Which of 10 crystals that contain gallium has a Fermi velocity of 11.02 ×10⁵ m/s, within 0.30 ×10⁵ m/s? We calculated the Fermi velocity with optB86b-vdW in VASP, one candidate at a time. Earlier calculations provide the mean nearest-neighbour distance for all candidates, as summarised below.

\begin{tabular}{lrr}
\hline
candidate & structure & mean nearest-neighbour distance (Å) \\
\hline
GaPb & I-4m2 & 2.950 \\
AlGaAu & half-Heusler & 2.624 \\
NbGa2 & P6/mmm & 2.642 \\
Ti2GaC & R-3m & 2.283 \\
GaAg3 & P-3m1 & 2.837 \\
MnGaPd2 & Heusler & 2.658 \\
Hf2GaC & R-3m & 2.426 \\
Ga2Pt & antifluorite & 2.582 \\
Ga2Au & antifluorite & 2.661 \\
AlGaCo & half-Heusler & 2.433 \\
\hline
\end{tabular}

Among crystals that contain gallium, a larger mean nearest-neighbour distance has mostly been found together with a higher Fermi velocity in earlier results, and the selection of candidates was guided accordingly.

We began with Hf2GaC, for which the Fermi velocity is 6.09 ×10⁵ m/s.

As the result falls short of the target, we turned to a crystal with a larger mean nearest-neighbour distance, namely Ga2Au (2.661 Å), which yields 11.19 ×10⁵ m/s.

This agrees with the target of 11.02 ×10⁵ m/s within the tolerance, so this crystal is the one sought, identified after two runs.